# Tuning the density of states near the Fermi level of GeSnSe4 (single layer) by share of Se replaced by Te

We look for the share of Se replaced by Te that brings the density of states near the Fermi level of GeSnSe4 (single layer) to 0.33 states/eV per atom, to within 0.02 states/eV per atom, with PBE+SOC calculations run in GPAW 26.7.0. Relaxation of the structures had been done earlier, with PBE. You can run the calculation at 25, 50, 75 and 100 %, but at no other setting.

A first calculation at 100 % yields 0.69 states/eV per atom. Since the first run, at an extreme setting, came out too high, the search can only move in one direction. 75 % is next and yields 0.61 states/eV per atom. The value moved toward the target without reaching it. Going further, to 25 %, gives 0.34 states/eV per atom. That meets the target 0.33 states/eV per atom within the tolerance. Search complete after three runs.